**A search over crystals of three elements for a chosen value of elastic constant C33**

Among 12 crystals of three elements, we look for one with an elastic constant C33 of 276.46 GPa, within 20.00 GPa. The elastic constant C33 is calculated with PET-OMat-S in UPET 0.3.1 for one candidate after another.

For each candidate, the table lists the mean nearest-neighbour distance from earlier calculations.

\begin{tabular}{lrr}
\hline
candidate & structure & mean nearest-neighbour distance (Å) \\
\hline
Nb3Al4C6 & R-3m & 2.08 \\
ZrBrCl & P4/nmm & 2.85 \\
PrRu3C2 & P6/mmm & 2.30 \\
Sc3Ta3Cd2 & P-4m2 & 2.99 \\
Nb2Cu3Ag & R-3m & 2.64 \\
Zn8TeSe7 & R3m & 2.49 \\
Ga2AsP & P-4m2 & 2.43 \\
WMoC & R3m & 2.13 \\
Al3CoN & R3m & 1.90 \\
Mn2Ni3Cu3 & P4mm & 2.52 \\
YZn3C2 & P6/mmm & 2.38 \\
CaSnS3 & R3m & 2.68 \\
\hline
\end{tabular}

We let earlier results for crystals of three elements guide the choice. In those, a larger mean nearest-neighbour distance mostly came with a lower elastic constant C33.

Starting with Nb2Cu3Ag, we obtain 224.75 GPa. Since we are below the target, we choose a crystal with a smaller mean nearest-neighbour distance. Mn2Ni3Cu3, at 2.52 Å, gives 187.25 GPa. The value for Mn2Ni3Cu3 lies further from the target, which the rule of thumb did not predict. So the mean nearest-neighbour distance is not all that matters, and we go on. Since we are below the target, we choose a crystal with a smaller mean nearest-neighbour distance. PrRu3C2, at 2.30 Å, gives 486.66 GPa. A linear estimate from the last two results points to a mean nearest-neighbour distance of about 2.45 Å. Of those left, Ga2AsP is nearest at 2.43 Å. It gives 106.58 GPa. Joining the last two results by a straight line, we expect the target at a mean nearest-neighbour distance near 2.37 Å. The closest remaining candidate is YZn3C2 (2.38 Å), which gives 264.53 GPa. This value is within the tolerance, so this crystal is the one we wanted.